# Biaxial strain in the (001) plane as a route to a target volume per atom in CuAsS (Pnma)

Calculations with MACE-MPA-0 in MACE 0.3.16 are used to find at which biaxial strain in the (001) plane the volume per atom of CuAsS (Pnma) comes to 20.317 Å³, within 0.020 Å³. Runs could be performed at 0, +0.75, +1.5 and +2.25 % and at no other settings.

To begin with, a run at 0 % gives 20.084 Å³. Here the value was too low, and stretching a crystal usually gives it more volume. The next setting chosen on that basis was +1.5 %, giving 20.309 Å³. Since this is within the tolerance of the target value, the search was complete after two runs.